The question here is at which share of Ta replaced by Nb the lattice parameter c of TaN (WC type) reaches 2.883 Å, within 0.001 Å. We answer it with PBE calculations in the unnamed code. The available settings are limited to 0, 33.3, 66.7 and 100 %.

Starting at 0 %, the result is 2.898 Å. The value from the first run, made at one end of the range of settings, is too high. The remaining candidates all lie on one side of it. Taking 33.3 % next, we get 2.893 Å. Drawing a straight line through the last two results, we expect the target near 100 %. We take the closest available setting, 100 %, and get 2.883 Å. That is within the tolerance, so the search ends here.